## Selecting among crystals that contain nitrogen by minimum direct gap

This part of the data set looks for a crystal among 9 crystals that contain nitrogen whose minimum direct gap is 0.899 eV, to within 0.100 eV. Candidates are calculated one after the other with MS2 in GPAW 26.7.0. Structural relaxation was done in a separate, earlier step with PBE, and the values here were computed on the resulting structures. Each candidate's mean atomic mass was already known, and these values are collected below.

```
candidate  structure  mean atomic mass (u)
ScAlN2        P4/mmm                 24.99
AlGa2BN4          Cm                 29.16
Sc2AlN3        P-3m1                 26.49
AlBN2           P3m1                 16.45
AlGaBN3         P3m1                 24.92
InAlN2          P3m1                 42.45
AlIn2BN4          Cm                 40.43
GaIn2BN4          Pm                 45.78
Y4AlN5          C2/m                 45.26
```

For crystals that contain nitrogen, earlier results show that the mean atomic mass and the minimum direct gap mostly move in opposite directions, with a higher mean atomic mass usually meaning a smaller minimum direct gap. This pattern guided which candidates were tried.

A first calculation, for AlBN2, returns 5.303 eV. To bring the value down, the search turns to GaIn2BN4, which has a higher mean atomic mass of 45.78 u. Its result is 0.476 eV. According to a linear estimate based on the last two results, a mean atomic mass of about 43.21 u should meet the target. Of the remaining candidates, InAlN2 lies closest at 42.45 u, and the calculation returns 0.943 eV. With this the search ended, since this crystal meets the target of 0.899 eV, after three runs in total.